### Search over biaxial strain in the (001) plane for a target strain normal to the plane in NbNi3 (I4/mmm)

We search for the biaxial strain in the (001) plane at which the strain normal to the plane of NbNi3 (I4/mmm) reaches 0.740 % within 0.200 %, computing each run with PBEsol in Quantum ESPRESSO. The setup permits runs at -1.5, -0.75, +0.75 and +1.5 %. No intermediate or further settings enter the calculation.

We begin with a run at +1.5 %. It gives −1.599 %.

The current value is too low. Since a crystal that is stretched in a plane usually gets thinner across it, the search moves to −0.75 %, which gives 0.775 %.

This lies within the tolerance, and the search ends after two runs.

An interpolation between the runs gives 0.740 % at roughly −0.717 %.